For Al2O3 (R-3c), which biaxial strain in the (0001) plane brings the maximum zone-centre phonon frequency without LO shift to 726.23 cm⁻¹, within 2.00 cm⁻¹? Each trial is a PET-OMat-S calculation in UPET 0.3.1. The available settings are -3, -2, -1 and 0 %. There are no runs at any other setting.

The first calculation, at -3 %, yields 770.68 cm⁻¹. We started at one end of the settings and landed too high. So the search continues on the only side left, with -2 %, giving 747.05 cm⁻¹.

A linear estimate from the last two runs gives about -1.1 %. The closest available setting is -1 %, and it gives 731.18 cm⁻¹. That moved toward the target without reaching it. The next run, further on at 0 %, gives 718.92 cm⁻¹. No available setting hits 726.23 cm⁻¹ within the tolerance. The two neighbours -1 % and 0 % bracket it, and of these -1 % is closer, at 731.18 cm⁻¹. Linear interpolation between them puts the target at about -0.6 %.